Let us find the biaxial strain in the (0001) plane at which LaAlO3 (R-3c) reaches a volume per atom of 10.850 Å³, to within 0.020 Å³. We try settings one at a time, calculating each with VASP 6.6.1 at the LDA level. Only the settings 0, +1, +2 and +3 % are open to us, so we work with these.

At +3 %, the first calculation gives 11.023 Å³. The current value is too high, and stretching a crystal usually gives it more volume. Both together point to +1 % as the next setting. Running it gives 10.697 Å³. From the last two results, a straight line suggests about +1.9 %. So we try +2 %, the nearest available setting. The result is 10.858 Å³. This meets the target of 10.850 Å³ within the tolerance, which took three runs in all.

The runs described above are summarised below, from first to last.

| strain (%) | volume per atom (Å³) |
|---|---|
| 3 | 11.023 |
| 1 | 10.697 |
| 2 | 10.858 |